Pressure as a handle on the density of Si5GeN8 (I-4)

Task: find the pressure at which the density of Si5GeN8 (I-4) reaches 4.02 g/cm³, within 0.01 g/cm³. Each trial is a MACE-MPA-0 calculation in MACE 0.3.16. Runs can only be set up at the following settings: 0, 4, 8 and 12 GPa.

At 0 GPa, the first run gives 3.84 g/cm³. So far the result is too low, and it is known that pressure raises the density. The search therefore continues with 4 GPa and obtains 3.90 g/cm³. A straight line through the last two runs reaches the target at about 12.0 GPa. The nearest available setting is 12 GPa, which gives 4.02 g/cm³. The target of 4.02 g/cm³ is now met within the tolerance, and the search is complete.

Below, each run appears in the order it was made.

| pressure (GPa) | density (g/cm³) |
|---|---|
| 0 | 3.84 |
| 4 | 3.90 |
| 12 | 4.02 |